# Biaxial strain in the (001) plane as a control parameter for the density of TaNbSe8 (P422)

We want to find the biaxial strain in the (001) plane at which TaNbSe8 (P422) has a density of 6.646 g/cm³, to within 0.010 g/cm³. The calculations are done with PET-OMAD-S in UPET. No settings other than 0, +0.8, +1.6 and +2.4 % can be used for a run.

We begin with +0.8 %, which yields 6.749 g/cm³. Known from physics: stretching a crystal usually lowers its density. With the current value too high, the search moves to +1.6 % and obtains 6.651 g/cm³. This lies within the tolerance around the target of 6.646 g/cm³, so the search ends after two runs.